At which pressure does VNi3 (I4/mmm) attain a density of 8.667 g/cm³, to within 0.030 g/cm³? This was determined from PBE calculations performed with VASP. Calculations are available only at the following settings: 0, 4, 8 and 16 GPa.

We began at 0 GPa, which yields 8.393 g/cm³. It is known that pressure raises the density. As the value so far was too low, the search moved to 8 GPa, where the result was 8.688 g/cm³. The tolerance is thus satisfied, and the search terminates after two runs. Interpolation between the calculated points places the exact value of 8.667 g/cm³ near 7.43 GPa.